Matching a target transverse speed of sound within a set of crystals that contain gallium

The question is which of 11 crystals that contain gallium reaches a transverse speed of sound of 2.542 km/s within 0.070 km/s. Calculations with MACE-MPA-0 in MACE address one candidate at a time.

For each candidate, the mean nearest-neighbour distance is already available from earlier calculations. Values are listed below.

```
candidate,structure,mean nearest-neighbour distance (Å)
Al3Ga3As5N,Pmm2,2.38
GaInCu2O4,P-3m1,1.93
ZnAl3GaCdO8,R3m,1.96
GaP,R-3m,2.30
ScHfAlGa,Imma,2.95
MgGa2O4,R3m,1.96
Al3GaGeSb2Te,Cm,2.56
LiGaNiCl6,P-31c,2.42
AlGaIn2Sb2As2,Fmm2,2.61
Sc3GaIn2N6,R3,2.06
Ga5Sb2AsN2,C2,2.19
```

Earlier results for crystals that contain gallium show that those with a larger mean nearest-neighbour distance mostly have a lower transverse speed of sound. This guides the choice of candidates.

1. Al3GaGeSb2Te is calculated first: 2.349 km/s.
2. That is too low. Next comes a crystal with a smaller mean nearest-neighbour distance: Al3Ga3As5N, at 2.38 Å. It gives 2.625 km/s.
3. Linear estimate: target at mean nearest-neighbour distance ≈ 2.43 Å. The closest remaining candidate, LiGaNiCl6 at 2.42 Å, gives 2.499 km/s.

This crystal matches the target of 2.542 km/s. The search ends after three runs.